Goal: find the strain along [111] under uniaxial stress that brings the volume per atom of InTe (rock salt) to 30.064 Å³, give or take 0.020 Å³. Method: AM05, code: SIESTA. Runs are possible only at -2.4, -1.2, 0, +1.2 and +2.4 %.

At 0 % the result is 29.847 Å³.

The current result is too low. It helps to recall that stretching a crystal usually gives it more volume. Following that, we moved to +1.2 %, with a result of 29.938 Å³.

Drawing a straight line through the last two points puts the target near +2.9 %. So we go to +2.4 %, which gives 30.058 Å³.

This is within the tolerance, and the search is complete after three runs.